Finding the strain along [100] under uniaxial stress that gives Mg2NiO3 (Immm) a chosen mean nearest-neighbour distance

For Mg2NiO3 (Immm), we look for the strain along [100] under uniaxial stress that gives a mean nearest-neighbour distance of 2.0736 Å within 0.0008 Å. The mean nearest-neighbour distance is calculated with OFR2, using VASP. Runs can be done at -1.5, -1, -0.5 and 0 %, and at no other setting.

We start at 0 %. The result is 2.0804 Å. The next run uses −0.5 % and gives 2.0791 Å. This choice follows from two facts: the value so far is too high, and stretching a crystal usually moves its atoms apart.

Continuing in the same direction, we run at −1 %. The result is 2.0752 Å. The direction was right, but the step was too small. A run at −1.5 %, further in the same direction, gives 2.0711 Å. No available setting meets the tolerance. The settings −1.5 % and −1 % are neighbours, and the target of 2.0736 Å falls between their results. Of these, −1 % comes closest, with 2.0752 Å. Linear interpolation between them places the target at about −1.20 %.